Setting the volume per atom of PbZrO3 (Amm2) by varying the biaxial strain in the (001) plane

At which biaxial strain in the (001) plane does the volume per atom of PbZrO3 (Amm2) reach 15.21 Å³, within 0.04 Å³? Runs with PBE in VASP 6.6.1 answer this. The choice is limited to -2.4, -1.2, 0, +1.2 and +2.4 %, since calculations are possible at these settings and at no others.

First, 0 %: the run gives 15.01 Å³. It is known that stretching a crystal usually gives it more volume. Because the current value is too low, the next run used +2.4 % and obtained 15.40 Å³. A straight line through the last two runs reaches the target at about +1.2 %. The nearest available setting, +1.2 %, gives 15.20 Å³. This is within the tolerance. The search is complete after three runs.